# Finding the strain along [010] under uniaxial stress that gives ThO2 (Pnma) the wanted density

The target was a density of 10.846 g/cm³ for ThO2 (Pnma), with a tolerance of 0.009 g/cm³, and the setting to find was the strain along [010] under uniaxial stress. All runs used PET-MAD-S 1.6 in UPET 0.3.1. I was limited to runs at -2, -1, 0, +1 and +2 %, so no intermediate settings were tried.

My first run was at 0 %. It gave 10.930 g/cm³.
With the result too high, I used the fact that stretching a crystal usually lowers its density to pick the side of the next step. +2 % gave 10.831 g/cm³.
The results at 0 % and +2 % bracketed the target, so I ran +1 % next, between them, and got 10.874 g/cm³.
Neither +1 % nor +2 % gave a result within the tolerance, although these two neighbouring settings straddled 10.846 g/cm³. Interpolating linearly between them gave about +1.7 %. Of the two, +2 % came closest with 10.831 g/cm³.